### Setting the minimum direct gap of Ti2Si3C5 (R3m) by biaxial strain in the (0001) plane

At which biaxial strain in the (0001) plane does the minimum direct gap of Ti2Si3C5 (R3m) reach 1.33 eV, within 0.01 eV? r2SCAN calculations in VASP answer this. The accessible settings are limited to -2.4, -1.2, 0, +1.2 and +2.4 %.

A first calculation at 0 % returns 1.29 eV.

The value lies below the target. With one point the direction is unknown, so a second run follows at +1.2 %, giving 1.36 eV.

The search ends without a match. The neighbouring settings 0 % and +1.2 % give results on either side of 1.33 eV, both outside the tolerance. +1.2 % comes closest, with 1.36 eV. Linear interpolation puts the target at about +0.7 %.